The task is to find, among 13 crystals of space group Cm, a crystal whose effective hole mass is 0.95 mₑ within 0.04 mₑ. Calculations with optB88-vdW in CP2K 2026.2 treat one candidate after another. Each crystal structure had been relaxed with PBE+D3(BJ) beforehand.

Known from earlier work, the minimum direct gap of each candidate is shown below.

```
candidate     minimum direct gap (eV)
W2Se3S                          1.324
W4Te3Se5                        1.014
WMoSe3S                         1.160
GaAsP2                          0.604
In3Se2S                         0.355
Bi2Sb2Te4SeS                    0.344
In6TeSe4S                       0.738
Al2BAsN4                        1.884
Sn4Se3S5                        0.873
W4Te3S5                         1.004
WMoTe4                          1.079
Hf3SeS5                         0.942
WMo2Se4S2                       1.208
```

Within crystals of space group Cm, earlier results link a larger minimum direct gap to a larger effective hole mass in most cases. This points the search to the next candidate.

We begin with WMoTe4. Its effective hole mass comes out as 1.20 mₑ.

Too high. The next candidate should have a smaller minimum direct gap, so we take In6TeSe4S (0.738 eV). Its result is 0.26 mₑ.

The last two results, joined by a straight line, reach the target at a minimum direct gap of about 0.988 eV. Next comes W4Te3S5, the closest left at 1.004 eV, which gives 0.86 mₑ.

Based on a straight line through the last two values, the target lies at a minimum direct gap of approximately 1.044 eV. The closest candidate not yet calculated is W4Te3Se5, at 1.014 eV, and its result is 0.93 mₑ.

Its value matches the target of 0.95 mₑ within the tolerance, so this is the crystal the search looked for.